The task is to find which of 14 crystals that contain sulfur has a minimum direct gap of 1.59 eV, within 0.03 eV. The minimum direct gap is calculated for one candidate at a time with LDA in GPAW with local orbitals. The geometries were not relaxed in these calculations but taken from an earlier relaxation with r2SCAN+rVV10.

As a guide, the mean atomic mass of each candidate is tabulated below.

```
candidate          mean atomic mass (u)
Ga2SeS (P-6m2)                    62.62
Pb4Te2SeS (Pm)                   149.38
Mn2P2Se3S3 (R3)                   50.49
GeAs4Te6S (P-3m1)                 97.50
Mo4Te4Se3S (Cm)                   96.93
GeBi4Te6S (P-3m1)                142.18
Pb4TeSe2S (Pm)                   143.30
Sn8Te3Se4S (Pm)                  105.03
BePbS2 (P-6m2)                    70.08
In2Ge2S5 (P-3m1)                  59.47
Sc4GeTe6S (P-3m1)                 87.51
Sn4Se3S (Pm)                      92.98
SnPS3 (R-3)                       49.17
Mo2Te3S (Cm)                     101.13
```

In earlier work on crystals that contain sulfur, crystals with a higher mean atomic mass have mostly shown a smaller minimum direct gap. The next candidate is chosen with this in mind. The first calculation, for Pb4Te2SeS, yielded 0.60 eV. Too low. Following the rule of thumb, SnPS3 was chosen next for its lower mean atomic mass of 49.17 u, and it gave 1.59 eV. This identifies the crystal in question, and no further candidates were examined.